The aim is to find, among 12 molybdenum-doped crystals that contain carbon, one with a change in volume per atom of 1.1 % to within 0.1 %. I compute the change in volume per atom for one candidate at a time using MACE-MPA-0 in MACE.

The distance to the site's neighbours of each candidate is known from earlier calculations and is listed in the table below.

```json
[
  {"candidate": "Zr5C3N2", "crystal structure": "R-3m", "defect": "Mo-doped, cell of 30 atoms", "mean distance to neighbours (Å)": 2.297},
  {"candidate": "TaVC2", "crystal structure": "R-3m", "defect": "Mo-doped, cell of 28 atoms", "mean distance to neighbours (Å)": 2.196},
  {"candidate": "Hf3TaC4", "crystal structure": "P4/mmm", "defect": "Mo-doped, cell of 32 atoms", "mean distance to neighbours (Å)": 2.284},
  {"candidate": "TaC", "crystal structure": "rock salt", "defect": "Mo-doped, cell of 32 atoms", "mean distance to neighbours (Å)": 2.237},
  {"candidate": "Ta2VC3", "crystal structure": "Immm", "defect": "Mo-doped, cell of 30 atoms", "mean distance to neighbours (Å)": 2.205},
  {"candidate": "HfTi3CN3", "crystal structure": "R3m", "defect": "Mo-doped, +4.5% biaxial strain in the (0001) plane, cell of 32 atoms", "mean distance to neighbours (Å)": 2.238},
  {"candidate": "SiC", "crystal structure": "P6_3mc", "defect": "Mo-doped, cell of 48 atoms", "mean distance to neighbours (Å)": 2.005},
  {"candidate": "TiTaAlC", "crystal structure": "P-3m1", "defect": "Mo-doped, cell of 32 atoms", "mean distance to neighbours (Å)": 2.140},
  {"candidate": "Ti3NbCN3", "crystal structure": "R3m", "defect": "Mo-doped, cell of 32 atoms", "mean distance to neighbours (Å)": 2.173},
  {"candidate": "ZrHf2CN2", "crystal structure": "P3m1", "defect": "Mo-doped, cell of 24 atoms", "mean distance to neighbours (Å)": 2.294},
  {"candidate": "Zr4Ta3VC4N4", "crystal structure": "P3m1", "defect": "Mo-doped, cell of 32 atoms", "mean distance to neighbours (Å)": 2.209},
  {"candidate": "Ti2NbAlC2", "crystal structure": "P3m1", "defect": "Mo-doped, cell of 48 atoms", "mean distance to neighbours (Å)": 2.228}
]
```

Earlier results for molybdenum-doped crystals that contain carbon show that those with a larger distance to the site's neighbours mostly have a smaller change in volume per atom. I use this trend to guide the choice of the next candidate.

For the first candidate, Mo-doped ZrHf2CN2, the calculation gives -1.0 %.

Too low. A crystal with a smaller distance to the site's neighbours comes next, namely Mo-doped TiTaAlC at 2.140 Å, which gives -0.1 %.

The result falls short of the target. I therefore choose Mo-doped SiC, whose distance to the site's neighbours is smaller at 2.005 Å, and obtain 1.1 %.

I therefore take this crystal as the one I was looking for, since its result meets the target within the tolerance. In total I made three runs.